# Search for a target volume per atom in a set of crystals that contain silicon

Among 12 crystals that contain silicon, a crystal with a volume per atom of 12.66 Å³, within 0.20 Å³, is sought. The candidates are calculated individually with LDA in GPAW 26.7.0.

Known values of mean atomic mass for the candidates are listed in the following table.

```
candidate	structure	mean atomic mass (u)
SiSnCO6	P2	28.3
Pd6Si2Ge	P-62m	85.3
CuSiB	P6_3/mmc	34.1
HfTaSi4	Pmma	78.6
PdPt3Si3Ge	Pm	106.1
ScTaSi2O8	I-4m2	34.2
TiTaSiGe	Pm	82.4
Hg3SiTe	Pmmm	151.5
Hf3Ti2SiC6	P31m	60.9
ZrSiC2	Cm	35.8
Ni2Si	P6_3/mmc	48.5
TiNbSi4	F222	42.2
```

Previous calculations on crystals that contain silicon show that a larger volume per atom is mostly found together with a higher mean atomic mass. The next candidate is chosen with this in mind. The first candidate is TiNbSi4, with a volume per atom of 13.86 Å³. Since the value exceeds the target, the next candidate has a lower mean atomic mass. This is SiSnCO6 (28.3 u), which yields 12.46 Å³. This candidate satisfies the target within the tolerance, which completes the search after two runs.